The question here is at which pressure the lattice parameter a of Zr9Pd11 (I4/m) reaches 10.5461 Å, to within 0.0100 Å. We answer it with EAM calculations in LAMMPS 22 Jul 2025. The calculations can only be run at the following settings: 0, 4, 8 and 16 GPa.

To start, we try 0 GPa, which gives 10.7056 Å. The result so far is too high. Since pressure usually shortens the lattice parameters, the next setting should lie on the side that corrects this, so we ran 8 GPa, which gave 10.5450 Å. This result meets the target within the tolerance, so we stopped the search at this point. If we interpolate between the runs, the setting for exactly 10.5461 Å comes out at about 7.95 GPa.